Which of 14 sheets that contain sulfur has an electron affinity of 2.958 eV, within 0.100 eV? The electron affinity is calculated for one candidate at a time with r2SCAN in the unnamed code. The table lists the band gap of each candidate, taken from earlier calculations.

| candidate | band gap (eV) |
|---|---|
| WS2 | 1.9 |
| Ta2PdS5 | 0.2 |
| Bi2Sb2Te3S3 | 0.9 |
| GePbS2 | 1.7 |
| Al2SeS | 2.3 |
| Hf2SeS3 | 1.3 |
| GeS | 1.6 |
| SiS2 | 3.8 |
| ZrSnS4 | 0.7 |
| MnPS3 | 0.9 |
| NbReS4 | 1.3 |
| ZrS3 | 1.5 |
| BiSbTe2S | 1.1 |
| Hf3SnS8 | 0.5 |

The choice is guided by earlier results for sheets that contain sulfur. In these, a larger band gap mostly comes with a smaller electron affinity.

1. The search starts with Hf3SnS8. The result is 6.353 eV.
2. Above the target. The search turns to Al2SeS, whose band gap is 2.3 eV, a larger value. Its result is 3.867 eV.
3. This is too high. A crystal with a larger band gap is next: SiS2, with 3.8 eV. It gives 3.031 eV.

The crystal meets the target. No further candidates are needed.